# Which of the single layers that contain sulfur has the wanted effective hole mass

We search 12 single layers that contain sulfur for an effective hole mass of 0.222 mₑ, with a tolerance of 0.020 mₑ. Candidates are calculated one by one using PBE in GPAW 26.7.0. For each candidate the band gap is already known from previous calculations, as shown below.

```
candidate    band gap (eV)
Mg2GeSe6S            1.481
ZrSn2SeS5            0.784
ZrTiPt2S8            0.635
ZrTiSnS6             0.536
ZrHf3Se5S3           0.606
Hf2TiSeS5            0.448
GeSn2SeS5            1.108
ZrSn2Se3S3           0.420
PtSn2Se3S3           1.097
Hf2TiSe2S4           0.388
ZrHf3S8              1.244
Ge5Pb3Se5S3          0.805
```

Earlier results for single layers that contain sulfur show that those with a larger band gap mostly have a larger effective hole mass. This guides the choice of the next candidate.

First we calculate ZrTiPt2S8: the effective hole mass is 0.605 mₑ. The value is too high. Hf2TiSe2S4, with a smaller band gap of 0.388 eV, comes next and gives 0.178 mₑ. The last two results, joined by a straight line, point to a band gap near 0.413 eV. Running ZrSn2Se3S3, whose band gap of 0.420 eV is the nearest among those left, gives 0.222 mₑ. ZrSn2Se3S3 reaches 0.222 mₑ, close enough to 0.222 mₑ, after three runs.